At which biaxial strain in the (10-10) plane does the mean nearest-neighbour distance of Hg2TeSe (R3m) reach 2.708 Å, within 0.001 Å? Calculations with PBEsol in the unnamed plane-wave code answer this. Calculations are available only at the following settings: 0, +1, +2 and +3 %.

At +1 %, the starting point, the result is 2.701 Å. The value so far is too low. Since stretching a crystal usually moves its atoms apart, the next setting lies on the side that corrects this, and it is +3 %. It gives 2.716 Å. A straight line through the last two runs reaches the target at about +1.9 %. The nearest setting available is +2 %, which gives 2.708 Å. The result meets the target of 2.708 Å within the tolerance, which ends the search after three runs.

For reference, the runs are gathered below in the sequence in which they were performed.

| strain (%) | mean nearest-neighbour distance (Å) |
|---|---|
| 1 | 2.701 |
| 3 | 2.716 |
| 2 | 2.708 |